Finding the biaxial strain in the (001) plane at which Pt2SiGe (Pmc2_1) reaches a target density

To find the biaxial strain in the (001) plane that brings the density of Pt2SiGe (Pmc2_1) to 13.099 g/cm³ (tolerance 0.020 g/cm³), we ran a series of PBEsol calculations in VASP. Only the settings -2, -1, 0, +1 and +2 % are accessible in the present set of runs.

At -1 %, the initial calculation yields 13.224 g/cm³. At this stage the result was too high. It is known that stretching a crystal usually lowers its density, so 0 % was chosen next, giving 13.102 g/cm³. Since this result is within the tolerance, no further runs were needed. In total, the search took two runs.